Among 10 crystals of space group P1 that contain phosphorus, which one has a volume per atom of 24.488 Å³, to within 0.500 Å³? Candidates are calculated one after the other with PBEsol in VASP 6.6.1. The known values of mean atomic mass for the candidates are given below.

| candidate | mean atomic mass (u) |
|---|---|
| Zn2Pb2SbAsP2 | 100.5 |
| Zn4Sn4Sb2AsP5 | 75.6 |
| Ga5InAs2P4 | 61.4 |
| Ga6As3PN2 | 58.5 |
| Zn2Ge2SbAsP2 | 66.8 |
| Zn2Sn2SbAsP2 | 78.4 |
| Al3Ga2InAs4P2 | 58.1 |
| Al3GaPN3 | 28.0 |
| Zn2Si2SbAsP2 | 55.7 |
| BPSO3 | 20.3 |

Earlier results for crystals of space group P1 that contain phosphorus show that those with a higher mean atomic mass mostly have a larger volume per atom. This relation is used to guide the choice of candidates.

The search begins with Al3GaPN3. Its volume per atom is calculated to be 12.659 Å³. This is too low, so a crystal with a higher mean atomic mass is chosen next: Zn2Sn2SbAsP2, with a mean atomic mass of 78.4 u. It gives 24.941 Å³. At 24.941 Å³, the value for Zn2Sn2SbAsP2 is sufficiently close to 24.488 Å³, completing the search after two runs.